## Searching over the biaxial strain in the (001) plane for a wanted strain normal to the plane of WMoTe4 (P2_1/m)

We vary the biaxial strain in the (001) plane for WMoTe4 (P2_1/m). The goal is a strain normal to the plane of -3.06 %, within 0.30 %. The calculations use rVV10 in the unnamed plane-wave code. Settings in between cannot be run. The allowed settings are -2.4, -1.2, +1.2 and +2.4 %.

The first setting tried is -1.2 %. It yields 1.79 %. Our value is too high. It is known that a crystal that is stretched in a plane usually gets thinner across it. This points to +1.2 % as the next setting. With +1.2 %, the value is -1.58 %. Draw a straight line through the last two results. It meets the target near +2.3 %. The closest setting we can use is +2.4 %, which gives -2.94 %. This result matches -3.06 % within the tolerance. So the search is complete.

The table below lists all runs described above, in the order in which they were made.

| strain (%) | normal strain (%) |
|---|---|
| -1.2 | 1.79 |
| 1.2 | -1.58 |
| 2.4 | -2.94 |